Target: Fermi velocity of Mg (hcp) at 10.05 ×10⁵ m/s ± 0.01 ×10⁵ m/s. Variable: pressure. Method r2SCAN, program VASP. Runs are available only at 0, 1.5, 3 and 6 GPa.

The first calculation, at 6 GPa, gives 10.01 ×10⁵ m/s. Result of the first run is below the target. That run already sat at the limit of the range, so the search can only move one way. 3 GPa gives 10.05 ×10⁵ m/s. This is within the tolerance around the target of 10.05 ×10⁵ m/s, so the search ends here after two runs.